Finding the strain along [11-20] under uniaxial stress that gives Sc2GaInO6 (R3) the wanted volume per atom

The aim is to find the strain along [11-20] under uniaxial stress at which Sc2GaInO6 (R3) reaches a volume per atom of 11.580 Å³, to within 0.004 Å³. We use r2SCAN calculations, run in VASP. The settings we can compute are limited to -0.75, 0, +0.75 and +1.5 %.

To begin with, we calculate at 0 % and get 11.523 Å³. With the value too low at this point, the physics helps: stretching a crystal usually gives it more volume. Following that, the next setting is +0.75 %, which gave 11.551 Å³. From a straight line through the two latest points, the target should lie near +1.53 %. At +1.5 %, the nearest available setting, we get 11.580 Å³. The run at +1.5 % gives 11.580 Å³, which meets the target. The search took three runs.

All of the runs mentioned above are gathered in the following table, in the order they were made.

| strain (%) | volume per atom (Å³) |
|---|---|
| 0 | 11.523 |
| 0.75 | 11.551 |
| 1.5 | 11.580 |